Search among single layers for a given electron affinity

Task: find, among 10 single layers, a crystal whose electron affinity is 5.33 eV (tolerance 0.10 eV). Method: rev-vdW-DF2, program: Quantum ESPRESSO, one candidate per run.

The table gives the band gap of the candidates, taken from earlier calculations.

\begin{tabular}{lr}
\hline
candidate & band gap (eV) \\
\hline
PdPt3S8 & 1.2 \\
GeSnO2 & 1.8 \\
ZrHf4Se10 & 0.5 \\
CaCl2 & 5.7 \\
GeH & 1.1 \\
Pb3SO6 & 2.8 \\
Hf4TiSnS12 & 0.5 \\
BP & 0.9 \\
SiC & 2.5 \\
P & 2.0 \\
\hline
\end{tabular}

Within single layers, earlier results show that candidates with a larger band gap mostly have a smaller electron affinity. The next candidate is chosen accordingly.

GeH is calculated first and gives 4.00 eV. Since the value is below the target, we move to a smaller band gap and take ZrHf4Se10, whose band gap is 0.5 eV. The result is 5.25 eV. The tolerance is met, and the search ends with this crystal.